At which biaxial strain in the (110) plane does the density of MgZnO2 (P4/mmm) reach 5.21 g/cm³, within 0.01 g/cm³? Calculations with r2SCAN in VASP are used to find out. The available settings are limited to 0, +0.8, +1.6 and +2.4 %.

The first run, at 0 %, gives 5.30 g/cm³. +0.8 % comes next, because the value is too high and stretching a crystal usually lowers its density. This run gives 5.25 g/cm³. By a linear estimate from the last two points, the target sits at about +1.44 %. The run at +1.6 %, the closest available, gives 5.21 g/cm³. That is within tolerance of the target, so the search stops here after three runs.